## Searching among films that contain tin for a crystal with a target surface energy

Which of 12 films that contain tin has a surface energy of 0.34 J/m², within 0.05 J/m²? The surface energy is calculated for one candidate at a time with SevenNet-l3i5 in SevenNet 0.13.0.

For each candidate, the table lists the mean nearest-neighbour distance obtained in earlier calculations.

```
candidate        crystal structure    film  mean nearest-neighbour distance (Å)
TiFe2Sn(110)               Heusler  10.5 Å                               2.5133
CoCu3Sn4(10-10)              P-3m1  10.4 Å                               2.5655
LiMgPtSn(110)                F-43m   6.8 Å                               2.7499
SnSiO4(010)                   Cmmm   6.5 Å                               1.8637
TiCo2Sn(110)               Heusler   6.4 Å                               2.5284
Mg2SnS3(010)                  Immm   5.5 Å                               2.5262
CdSnO3(001)                   C2/m   7.0 Å                               2.0717
Sn2Te5(100)                   C2/m   5.8 Å                               2.9059
Mg2SnO4(100)                  Pbam   7.8 Å                               2.0103
ZnCdNiSn(11-20)               P3m1   8.4 Å                               2.5233
LaSn3(111)              Cu3Au type  13.7 Å                               3.2319
ScAuSn(110)           half-Heusler  11.5 Å                               2.7725
```

Earlier results for films that contain tin show that those with a larger mean nearest-neighbour distance mostly have a lower surface energy. This guides the choice of the next candidate.

CdSnO3(001) is calculated first, and its surface energy is 0.84 J/m².

The result lies above the target, which points to a larger mean nearest-neighbour distance. The next candidate is TiFe2Sn(110), with 2.5133 Å, and it gives 1.23 J/m².

The result for TiFe2Sn(110) moved away from the target, against the rule of thumb, so the mean nearest-neighbour distance is not all that counts. The search continues. Since the value is too high, the next crystal should have a larger mean nearest-neighbour distance. The choice is LaSn3(111), at 3.2319 Å, and it yields 0.33 J/m².

This value satisfies the tolerance, and the search among the crystals stops with this one.